**Screening crystals of three elements by minimum direct gap**

Which of 13 crystals of three elements has a minimum direct gap of 0.970 eV, to within 0.080 eV? We calculate the minimum direct gap one candidate at a time with r2SCAN in GPAW. We took the structures as relaxed with PBEsol and did not relax them again.

The mean atomic mass is already known for every candidate and is listed below.

| candidate | structure | mean atomic mass (u) |
|---|---|---|
| ScIn3N4 | P3m1 | 56 |
| Sr2ZnN2 | I4/mmm | 54 |
| LuNbO4 | P-4m2 | 55 |
| ZnPtF6 | R-3 | 47 |
| ZnCdTe2 | I-42d | 108 |
| LaYO3 | P-6m2 | 55 |
| In2HgTe4 | I-4 | 134 |
| AlCuO2 | R-3m | 31 |
| Cs2PdF6 | Fm-3m | 54 |
| TiGe2O6 | C2/c | 32 |
| TiSnO3 | cubic perovskite | 43 |
| MgZn2Te3 | P3m1 | 90 |
| Nb2SnO6 | R3 | 45 |

Among crystals of three elements, a higher mean atomic mass has in earlier results mostly gone with a smaller minimum direct gap, and we use this to pick the next candidate.

1. The first candidate is ZnPtF6, and its minimum direct gap comes out as 2.698 eV.
2. This is too high, so we go to a crystal with a higher mean atomic mass: ZnCdTe2, whose mean atomic mass is 108 u. It gives 1.563 eV.
3. We need a lower value, so we choose In2HgTe4 with its higher mean atomic mass of 134 u. It gives 0.973 eV.

In2HgTe4 gives 0.973 eV, which meets the target. We needed three runs.